### Finding the share of Gd replaced by Y at which GdScO3 (Pnma) reaches a given band gap

We seek the share of Gd replaced by Y at which GdScO3 (Pnma) has a band gap of 6.24 eV, to within 0.01 eV. The band gap is calculated with HSE06 using the unnamed code. Consider only 0, 25, 50, 75 and 100 %, since runs at any other setting are not possible here.

At 25 %, the calculation yields 6.18 eV. The result falls short of the target. With only one run the direction is unknown, so we calculate at 50 % as well and obtain 6.24 eV. The result is within the tolerance of the target value, so no further run is needed. The search took two runs.